# Finding the biaxial strain in the (0001) plane that gives Zr2Hf2CN3 (P3m1) a chosen density

The aim is a density of 9.968 g/cm³ for Zr2Hf2CN3 (P3m1), within 0.040 g/cm³, and the setting to vary is the biaxial strain in the (0001) plane. Each run is a PBEsol calculation in VASP. For this question I work with the settings -1.5, 0, +1.5 and +3 % only, because those are the ones at which a run can be done.

To start, I take 0 % and get 10.430 g/cm³.

The current result is too high. I use the fact that stretching a crystal usually lowers its density, so +3 % is the natural next step. It gives 9.945 g/cm³. The result lies within the tolerance of the target, so I am done after two runs.